**The minimum direct gap of Si3Ge3N8 (Pm) as the strain along [100] under uniaxial stress is varied**

We sought the strain along [100] under uniaxial stress at which the minimum direct gap of Si3Ge3N8 (Pm) reaches 3.543 eV, within 0.006 eV. The minimum direct gap was calculated with LDA in SIESTA. The structures used here had been relaxed with PBEsol. Only -1.5, -0.75, 0, +0.75 and +1.5 % are available as settings for the runs.

Starting at 0 %, we obtain 3.495 eV. The value falls short of the target. A second run at +0.75 % gives 3.453 eV. A straight line through the last two runs reaches the target at about −0.86 %. The nearest available setting is −0.75 %, which gives 3.524 eV. A straight line through the last two runs points to about −1.15 %. The run at −1.5 %, the nearest setting, gives 3.540 eV. The target was 3.543 eV, and this result is within the tolerance. The search ended after four runs.